The search covers 11 crystals that contain mercury, with the goal of a formation energy of -0.313 eV/atom to within 0.040 eV/atom. Candidates are calculated one by one with PBEsol as implemented in VASP. Before the search, the mean atomic mass of all candidates is known. The values are given below.

| candidate | structure | mean atomic mass (u) |
|---|---|---|
| CdHg2Se2S | Imm2 | 117 |
| Mg3HgF8 | Pmmm | 35 |
| CuAgHgGeSe4 | Aem2 | 95 |
| HgSnTeSe | R3m | 131 |
| Hg3Te2S | P-3m1 | 148 |
| Mg3HgSe2S2 | P3m1 | 62 |
| Zn3HgTe2SeS | P3m1 | 95 |
| Cd2Hg4Te3S3 | P3m1 | 126 |
| Hg2SeS | P4/mmm | 128 |
| Hg2PF | R3m | 113 |
| Be3Hg2Se3S2 | R3m | 73 |

In earlier results for crystals that contain mercury, those with a higher mean atomic mass mostly had a higher formation energy. The search relies on this trend when choosing candidates. The calculation for HgSnTeSe, the first candidate, gives -0.224 eV/atom. The result lies above the target, so the search turns to Cd2Hg4Te3S3, whose mean atomic mass of 126 u is lower. Its calculated value is -0.252 eV/atom. Since the result is above the target, a crystal with a lower mean atomic mass is chosen next. This is CdHg2Se2S, whose mean atomic mass is 117 u, and its result is -0.319 eV/atom. This crystal meets the target of -0.313 eV/atom within the tolerance, and the search ends after three runs.